Here the goal is a volume per atom of 26.330 Å³ for MgZn2HgSe4 (Pmm2), within 0.020 Å³, and the setting to vary is biaxial strain in the (001) plane. All runs use MACE-MPA-0 in MACE. The available runs are at -1, -0.5, 0, +0.5 and +1 %, and computing at any other setting was not possible.

I began at +1 % and got 26.435 Å³.

The value so far is too high. Since stretching a crystal usually gives it more volume, the next setting to try is 0 %, which gave 26.247 Å³.

Drawing a straight line through the last two points puts the target near +0.44 %. At +0.5 %, the closest setting available, the result is 26.343 Å³.

That is within tolerance of the target, so the search stops here.